**Finding the strain along [100] under uniaxial stress that gives Ni3Cu3Sn2 (Pm) a target mean nearest-neighbour distance**

Target: a mean nearest-neighbour distance of 2.565 Å for Ni3Cu3Sn2 (Pm), to within 0.001 Å, by varying the strain along [100] under uniaxial stress. Calculations were done with PBE in VASP 6.6.1. The settings open to us are limited to -3, -2, -1 and 0 %.

The run at 0 % comes out at 2.586 Å.

So far the result is too high, and stretching a crystal usually moves its atoms apart. That points to -2 %, which gives 2.571 Å.

The last two points, joined by a straight line, meet the target at about -2.8 %. We used -3 %, the nearest setting, which gives 2.565 Å.

That is within the tolerance of the target, so the search stops here.

For reference, the table below gives every run in the order it was made.

```
strain (%)  mean nearest-neighbour distance (Å)
0                                         2.586
-2                                        2.571
-3                                        2.565
```